### Control of transverse strain in In2Ni3Se2 (R-3m) by strain along [1-100] under uniaxial stress

The task is to determine the strain along [1-100] under uniaxial stress at which the transverse strain of In2Ni3Se2 (R-3m) reaches -0.31 %, within 0.03 %. This is addressed by calculations with PET-OMAD-S in UPET. Only the following settings can be evaluated: -1, -0.5, +0.5 and +1 %.

The starting point is +0.5 %. The result there is -0.16 %. At this stage the result is too high. It is known that a crystal that is stretched in one direction usually shrinks across it. The search therefore moves to +1 %, where the value is -0.31 %. This is within the tolerance of the target, and the search ends.